We look for the pressure at which Al8TeSe3O8 (C2/m) has a volume per atom of 14.8 Å³. A difference of 0.1 Å³ is allowed. The runs use PET-OMAD-S in UPET. The choice is limited to 0, 2.5, 5 and 7.5 GPa. A run at a setting in between is not possible.

Our first calculation is at 0 GPa. It yields 15.4 Å³. So far the result is too high. Because pressure lowers the volume per atom, the next setting is 2.5 GPa. It gives 15.1 Å³. A linear estimate puts the target at about 5.0 GPa. We choose the nearest setting, 5 GPa. The run gives 14.8 Å³. The result lies within the tolerance of the target value. We stop.